For SiO2 (P6_222), the strain along [0001] under uniaxial stress is changed until the minimum direct gap comes to 5.593 eV, within 0.008 eV. Method: LDA. Program: VASP. Runs are available only at -1.6, -0.8, 0, +0.8 and +1.6 %.

Run 1 at 0 % gives 5.631 eV.

The result is too high. One point does not give a direction. So the next run is at +1.6 %, giving 5.548 eV.

A straight line through the two latest runs meets the target at about +0.73 %. At +0.8 %, the nearest setting, the run gives 5.591 eV.

That is close enough to 5.593 eV. Search done after three runs.